Selection of a crystal by Debye temperature from crystals that contain ruthenium

Among 10 crystals that contain ruthenium, the search looks for a Debye temperature of 505.68 K, allowing 9.00 K. Each candidate is calculated separately with PET-MAD-S 1.6 in UPET. Earlier calculations give the volume per atom of each candidate:

\begin{tabular}{lr}
\hline
candidate & volume per atom (Å³) \\
\hline
NbAlRu2 (Heusler) & 14.595 \\
RuGe2 (I4/mcm) & 15.448 \\
TiInRu2 (P4/mmm) & 15.527 \\
ZrRuSi2 (Pmc2\_1) & 15.792 \\
NbPtRu2 (P4/mmm) & 14.767 \\
RuSb4 (P2\_1/c) & 25.262 \\
RuBi2 (Pnnm) & 24.020 \\
NbRu2 (I4/mmm) & 15.097 \\
AgRu5WMo (Amm2) & 14.291 \\
Al2NiRu (Heusler) & 12.465 \\
\hline
\end{tabular}

The search is guided by earlier results for crystals that contain ruthenium, in which a larger volume per atom mostly came with a lower Debye temperature.

Run 1: NbRu2, with a Debye temperature of 285.54 K.

The result falls short of the target. Next comes Al2NiRu, whose volume per atom is smaller at 12.465 Å³. Result: 561.86 K.

The last two results define a straight line that reaches the target at a volume per atom of about 13.000 Å³. The next candidate, AgRu5WMo (14.291 Å³), gives 408.71 K.

The search ended without a match. From the results so far and the search rule, the wanted crystal should have a volume per atom between 12.465 Å³ and 14.291 Å³. No untried candidate lies in that range. Closest result: Al2NiRu, with 561.86 K.